The goal is a product of resistivity and mean free path of 9.32 ×10⁻¹⁶ Ω m², within 0.70 ×10⁻¹⁶ Ω m². We test 15 crystals that contain carbon one by one, using r2SCAN in the unnamed code. Earlier calculations provide the following values of volume per atom.

```
candidate  structure  volume per atom (Å³)
Ti2MoCN2        I4mm                 9.887
Ti3C2N        I4/mmm                 9.897
LaRh2B2C      I4/mmm                12.963
ZrVWC2           R3m                12.230
ZrNb2CN2        P3m1                11.383
Nb2C       CdI2 type                14.121
Ti2AlC          R-3m                13.926
ScC2          P6/mmm                 8.355
TaWCN           Pmm2                10.611
Ti2VCN2         P3m1                 9.344
Zr2HfCN2       P-3m1                12.282
TiTa2C3       I4/mmm                10.820
WMoC            P3m1                12.485
Hf3C2           R-3m                14.901
Ta2RuCN2          Pm                11.468
```

The choice follows a trend from earlier results for crystals that contain carbon: where the volume per atom is larger, the product of resistivity and mean free path is mostly larger.

First, Nb2C: the product of resistivity and mean free path is 25.58 ×10⁻¹⁶ Ω m².

Since the value is too high, we try Zr2HfCN2. Its volume per atom of 12.282 Å³ is smaller. The result is 10.17 ×10⁻¹⁶ Ω m².

Linear estimate: a volume per atom of about 12.181 Å³. Nearest remaining candidate: ZrVWC2, at 12.230 Å³. Result: 15.84 ×10⁻¹⁶ Ω m².

The value for ZrVWC2 moved away from the target. Thus volume per atom is not the only factor. We go on. Since the value is too high, we try Ta2RuCN2. Its volume per atom of 11.468 Å³ is smaller. The result is 16.43 ×10⁻¹⁶ Ω m².

Against expectation, Ta2RuCN2 moved the result away from the target. Volume per atom is only part of the picture. The search continues. Since the value is too high, we try TiTa2C3. Its volume per atom of 10.820 Å³ is smaller. The result is 8.70 ×10⁻¹⁶ Ω m².

This crystal matches the target of 9.32 ×10⁻¹⁶ Ω m². No further candidates are needed.